Aim of these runs: find the strain along [110] under uniaxial stress at which the volume per atom of AlCuTe2 (I-42d) comes to 27.931 Å³ within 0.030 Å³. Method: PBE, program: GPAW. I can only run the calculations at -2.4, -1.2, 0, +1.2 and +2.4 %.

I start at −2.4 %, which gives 27.770 Å³. Stretching a crystal usually gives it more volume. With the current value too low, that points me to 0 %, and the run there gives 28.072 Å³. The linear estimate from the last two runs is about −1.1 %. Nearest setting available: −1.2 %. Result: 27.923 Å³. That is within the tolerance, so I stop here after three runs.